A chosen density sought among crystals of space group Fd-3m

For 14 crystals of space group Fd-3m, the aim was to find one with a density of 1.827 g/cm³, within 0.400 g/cm³. The density was obtained one candidate at a time, with PBE in VASP 6.6.1. Below, each candidate is given with its mean atomic mass, which was known in advance.

| candidate | mean atomic mass (u) |
|---|---|
| LaB | 75 |
| NaSc | 34 |
| LiRu | 54 |
| AlN | 20 |
| Tl | 204 |
| LiNd | 76 |
| C | 12 |
| WTe | 156 |
| Be2H3 | 4 |
| PdGe | 90 |
| Zn2O3 | 36 |
| Bi2P5 | 82 |
| NiGe | 66 |
| Ru | 101 |

Among crystals of space group Fd-3m, earlier results indicate that the density is mostly higher where the mean atomic mass is higher. This served as a guide in the search. The search was started with PdGe, which gave 9.092 g/cm³. The result exceeded the target, and C, whose mean atomic mass was 12 u, was chosen for its lower mean atomic mass. It gave 1.508 g/cm³. The tolerance is met, so this is the crystal that was being looked for.